For PdS (NiAs type), the biaxial strain in the (0001) plane is to be found at which the mean nearest-neighbour distance comes to 2.520 Å, with a tolerance of 0.002 Å. The runs are done with r2SCAN in VASP. Runs can be performed at the following settings only: -2, -1, 0, +1 and +2 %.

The search is started at 0 %, where 2.533 Å results. It is known that stretching a crystal usually moves its atoms apart. With the current value too high, the search was therefore moved to -2 %, which gave 2.519 Å. The result lies close enough to the target, and no further runs are needed. In total, two runs were made. An exact 2.520 Å would be expected at about -1.86 %, as interpolated between the runs.